Out of 13 crystals that contain tellurium, I looked for one with a volume per atom of 31.3 Å³, within 0.6 Å³. Each candidate was calculated in turn using PBE in the unnamed plane-wave code. The following table lists the known mean atomic mass of each candidate.

| candidate | structure | mean atomic mass (u) |
|---|---|---|
| BaTe | R-3m | 132.5 |
| GeSbTe3 | P4/mmm | 115.4 |
| MgCd2Te3 | P3m1 | 105.3 |
| TiSiTe4 | P6mm | 97.7 |
| Sc3Te2 | P4/mmm | 78.0 |
| GaBiTe2Se | I-4m2 | 122.6 |
| Zn5Ag2SiTe8 | Cm | 99.5 |
| MgCd3Te4 | I-42m | 109.0 |
| P2Te | P-6m2 | 63.2 |
| Zn2CdTe3 | R-3m | 104.3 |
| TiTe2 | P6/mmm | 101.0 |
| Cd3TeO2 | R-3m | 82.8 |
| Sn2Te | P-3m1 | 121.7 |

The choice of candidates was guided by earlier results for crystals that contain tellurium, in which a higher mean atomic mass is mostly accompanied by a larger volume per atom.

First, P2Te was calculated, and the result is 26.4 Å³. As this is too low, a crystal with a higher mean atomic mass was needed, and Sc3Te2, at 78.0 u, gives 27.5 Å³. Based on a straight line through the last two results, the mean atomic mass needed is about 129.1 u. The closest remaining candidate is BaTe (132.5 u), giving 44.2 Å³. The last two results give a linear estimate of about 90.4 u for the mean atomic mass. Among those left, TiSiTe4 comes nearest at 97.7 u, and its result is 40.0 Å³. As this is too high, a crystal with a lower mean atomic mass was needed, and Cd3TeO2, at 82.8 u, gives 30.9 Å³. This is within the tolerance, so this crystal is the one that was being looked for.